Using PET-MAD-S 1.6 in UPET 0.3.1, we search 14 crystals that contain silicon for one with a density of 9.98 g/cm³, allowing a deviation of 0.30 g/cm³. Candidates are calculated one at a time.

For every candidate, the mean atomic mass is already known. It is given in the following table.

| candidate | mean atomic mass (u) |
|---|---|
| W2SiGe (P-6m2) | 117.10 |
| HfSiO4 (F-43m) | 45.10 |
| Hf2CuAuSi4 (P-4m2) | 91.23 |
| Si2Ge3C5 (Cm) | 33.41 |
| Si3Pb3N8 (R-3m) | 58.42 |
| BaSi6 (Cmcm) | 43.69 |
| Si5PbC6 (Cm) | 34.97 |
| CoNi3Si8 (Cmmm) | 38.31 |
| ZrPdSi2 (Pmn2_1) | 63.45 |
| NbTlSi2 (P6_3mc) | 88.36 |
| SiSn (P3m1) | 73.40 |
| Li2SiF6 (P321) | 17.33 |
| Si2GeC2 (R3m) | 30.56 |
| Ti4Si3Ge (Fmmm) | 43.54 |

For crystals that contain silicon, a higher mean atomic mass has mostly gone together with a higher density in earlier results, and this helps us decide which candidate to try. First, we calculate BaSi6. The result is 3.63 g/cm³. That is too low. Moving to a higher mean atomic mass, we take W2SiGe, whose mean atomic mass is 117.10 u. Its result is 12.63 g/cm³. The linear estimate from the last two results is a mean atomic mass of about 95.48 u. The closest remaining candidate is Hf2CuAuSi4, with 91.23 u, and it yields 9.54 g/cm³. After three runs, the search ends without a match. From the results so far and the rule that guided the search, the crystal we are looking for should have a mean atomic mass between 91.23 u and 117.10 u. However, none of the untried candidates falls in that range. The closest result was that of Hf2CuAuSi4, at 9.54 g/cm³.